Pressure and the volume per atom of Cd6TeSe2S3 (P4/mmm)

This search determines the pressure that brings the volume per atom of Cd6TeSe2S3 (P4/mmm) to 22.14 Å³ (tolerance 0.10 Å³). Each run is a CHGNet 0.3.0 calculation in the chgnet package. Runs are available only at 0, 2, 4, 6 and 8 GPa.

We begin at 0 GPa and obtain 24.29 Å³.
The result so far is too high. Since pressure lowers the volume per atom, the next run uses 4 GPa, which gives 22.33 Å³.
The last step went the right way but not far enough, so the next run is at 8 GPa. It gives 21.33 Å³.
The target falls between 4 GPa and 8 GPa. A run at 6 GPa gives 21.80 Å³.
The target of 22.14 Å³ lies between the results for the neighbouring settings 4 GPa and 6 GPa, but neither is within the tolerance. The closest is 4 GPa, with 22.33 Å³. A straight line between the two results reaches the target at about 4.7 GPa.